# Search among films with (11-20) faces for a specified electron affinity

An electron affinity of 3.908 eV, within 0.050 eV, was sought among 10 films with (11-20) faces by calculating one candidate at a time with PBEsol in VASP 6.6.1. Earlier calculations have provided the band gap for each candidate. These values are given below.

\begin{tabular}{lrrr}
\hline
candidate & crystal structure & film & band gap (eV) \\
\hline
CaMgS2(11-20) & R-3m & 7.7 Å & 2.300 \\
Ga4InAs5(11-20) & R3m & 4.1 Å & 1.509 \\
MgBeSe2(11-20) & P3m1 & 7.8 Å & 3.005 \\
Zn5TeSe2S2(11-20) & R3m & 6.0 Å & 2.086 \\
GaBN2(11-20) & R3m & 7.2 Å & 1.767 \\
MgCd3Te2S2(11-20) & R3m & 10.8 Å & 1.296 \\
MnCdTe2(11-20) & P3m1 & 4.5 Å & 0.784 \\
ZnSiO3(11-20) & R3m & 6.3 Å & 2.743 \\
Mg3Hg2SeS4(11-20) & R3m & 8.2 Å & 1.567 \\
Cd2TeS(11-20) & P3m1 & 6.5 Å & 1.777 \\
\hline
\end{tabular}

The selection was guided by earlier results for films with (11-20) faces, in which a larger band gap is mostly accompanied by a smaller electron affinity. For MgBeSe2(11-20), the first candidate, the calculation gave 2.988 eV. Too low a result led to the choice of a crystal with a smaller band gap, namely Cd2TeS(11-20) (1.777 eV), which yielded 3.873 eV. With this, the sought crystal was found after two runs in total.